The question for this entry: which of 12 crystals that contain gallium has an effective electron mass of 0.17 mₑ, within 0.01 mₑ? We calculate the effective electron mass with PBEsol in GPAW 26.7.0, one candidate at a time.

The following table collects the band gap of the candidates from earlier calculations.

```
candidate           band gap (eV)
ZnGa2Se2S2 (C2)             1.767
Sr3Ga3SiGe2H3 (R3)          0.361
AlGaInAs3 (Imm2)            0.476
AlGa4As5 (Imm2)             0.659
Al5GaSb3As3 (Pm)            0.524
GaAg2BTe4 (I-4)             0.771
Ga2HgS4 (Aem2)              0.981
AlGa2As3 (I-4m2)            0.808
Al2Ga2BiAs3 (Fmm2)          0.308
AlGa3Sb4 (P-43m)            0.321
Al2GaIn2As5 (Cm)            0.564
CsGaTe2 (C2/c)              1.435
```

Among crystals that contain gallium, a larger band gap mostly goes with a larger effective electron mass, according to earlier results. This tells us where to look first.

We begin with Al5GaSb3As3 and obtain 0.09 mₑ. To bring the value up we choose a larger band gap: GaAg2BTe4 has 0.771 eV and gives 0.08 mₑ. This goes against our rule of thumb: GaAg2BTe4 took us away from the target. So the band gap is only a rough guide, and the search goes on. To bring the value up we choose a larger band gap: Ga2HgS4 has 0.981 eV and gives 0.17 mₑ. This is within the tolerance, so the search ends with this crystal after three runs.